## Screening films that contain aluminium by electron affinity

Calculations with HSE06 in VASP 6.6.1 are used, one candidate at a time, to find which of 10 films that contain aluminium reaches an electron affinity of 4.2 eV, allowing 0.1 eV. All structures were first relaxed with PBE, and the properties were then calculated on those geometries.

Earlier calculations have already provided the band gap of every candidate, summarised in the table that follows.

```
candidate         crystal structure    film  band gap (eV)
Al4AsP3(11-20)                  R3m   5.9 Å          1.039
HfAl2PbO6(11-20)              P-3m1   7.0 Å          2.858
ScAlN2(11-20)                  P3m1  10.0 Å          3.159
Al2PN(11-20)                    R3m   3.4 Å          3.562
GaAlSb2(11-20)                  R3m   4.4 Å          1.834
Al5SbAs3P(010)                 Imm2   4.1 Å          2.066
Al2GaAs2P(010)                 Imm2  12.0 Å          1.779
YAlN2(11-20)                    R3m   6.8 Å          2.294
Al4GaP5(100)                  I-4m2   3.9 Å          3.015
AlGaPN(11-20)                  P3m1   8.9 Å          1.422
```

For films that contain aluminium, earlier calculations indicate that where the band gap is larger, the electron affinity is mostly smaller. This trend steers the search.

1. The calculation for ScAlN2(11-20), the first candidate, yields an electron affinity of 1.8 eV.
2. That is too low, so a crystal with a smaller band gap is chosen next: Al4AsP3(11-20), whose band gap is 1.039 eV. It gives 4.9 eV.
3. The last two results, taken on a straight line, point to a band gap of about 1.518 eV, so AlGaPN(11-20) is chosen, whose band gap of 1.422 eV is closest among those left. It gives 4.2 eV.

This result lies within the tolerance, and the crystal is the one sought.